# Finding the biaxial strain in the (001) plane that gives AlF3 (ReO3 type) a chosen minimum direct gap

Using revPBE in Elk, we look for the biaxial strain in the (001) plane that brings the minimum direct gap of AlF3 (ReO3 type) to 8.71 eV, within 0.02 eV. The structures come from an earlier relaxation with PBEsol. We treat the settings as a discrete list: -3, -2, -1 and 0 %. A run at any value outside this list is not possible.

A first calculation at 0 % gives 8.59 eV. Our first choice is the setting at one end of the range, and the result is too low. Only one side is left to search. We continue with −2 %, which gives 8.81 eV. If we draw a straight line through the last two results, it hits the target near −1.1 %. At −1 %, the nearest setting, we obtain 8.71 eV. With this value inside the tolerance, the search is complete after three runs.